The task is to find the strain along [1-100] under uniaxial stress at which MoTeSe (P-6m2) has a density of 7.645 g/cm³, to within 0.005 g/cm³. Calculations with PBE+D3(BJ), performed in GPAW 26.7.0, provide the answer. The setup permits calculations at 0, +0.75, +1.5 and +2.25 %, and no other values can be chosen.

The run at 0 % serves as a starting point and gives 7.715 g/cm³. Because the current value is too high and stretching a crystal usually lowers its density, the setting is moved accordingly. The run at +1.5 % gives 7.643 g/cm³. With this value the target of 7.645 g/cm³ is met within the tolerance, and the search is finished. By interpolation, the setting giving exactly 7.645 g/cm³ is about +1.458 %.